We seek, among 11 crystals that contain aluminium, a crystal with a Young's modulus of 63 GPa. A deviation of 5 GPa is accepted. Each candidate is calculated separately with PET-MAD-S 1.6+D3(BJ), using UPET 0.3.1.

Each candidate's formation energy is available from earlier calculations. These values appear in the table that follows.

```
candidate     structure  formation energy (eV/atom)
AlGa4P5             I-4                      -0.558
Al3GaBiAs3          R3m                      -0.350
Al3Sb2As           Imm2                      -0.328
Al4GaN5             R3m                      -1.485
Al2GaIn2As5          Pm                      -0.458
Al2BP2N            P3m1                      -0.596
Al2Ga3InSb6          Cm                      -0.207
NbAlAs2Br2           Pm                      -0.581
ScAl2F9          P4/mmm                      -3.937
Y2AlGa3In2N8         Pm                      -0.829
Al3Ga4As7           R3m                      -0.510
```

Among crystals that contain aluminium, a higher formation energy mostly goes with a lower Young's modulus. We use this to guide the search.

1. First, Al3Sb2As is calculated. Its Young's modulus is 80 GPa.
2. Too high. We move to a higher formation energy and select Al2Ga3InSb6, with -0.207 eV/atom. There the value is 66 GPa.

The result matches the target of 63 GPa. This crystal is the one sought.